Goal: find the share of Cd replaced by Zn at which the density of MgCdTe2 (R3m) is 4.761 g/cm³, give or take 0.007 g/cm³. The calculations are done with PBEsol in the unnamed code. Only a fixed set of settings is available for runs, namely 0, 25, 50, 75 and 100 %.

Our first run is at 0 %, with a result of 4.819 g/cm³. With the first run at one end of the range and its value too high, the remaining choices all lie on one side. Running 50 % gives 4.759 g/cm³. This is close enough to the target of 4.761 g/cm³, which ends the search after two runs. Interpolating between the runs, we would expect exactly 4.761 g/cm³ at about 48.3 %.